**Tuning the mean nearest-neighbour distance of YSi2 (P6/mmm) by biaxial strain in the (0001) plane**

Using PET-OMAD-S in UPET 0.3.1, we look for the biaxial strain in the (0001) plane at which the mean nearest-neighbour distance of YSi2 (P6/mmm) comes to 2.5981 Å, with a tolerance of 0.0030 Å. We can only run the calculations at 0, +1, +2 and +3 %.

We begin with a run at +2 %, which gives 2.6190 Å. So far the result is too high. We know that stretching a crystal usually moves its atoms apart. This points to 0 %, which yields 2.5809 Å. We fit a straight line to the last two runs and find the target at roughly +0.9 %. Running at +1 %, the nearest available setting, gives 2.5998 Å. This meets the target of 2.5981 Å within the tolerance, and the search finishes after three runs.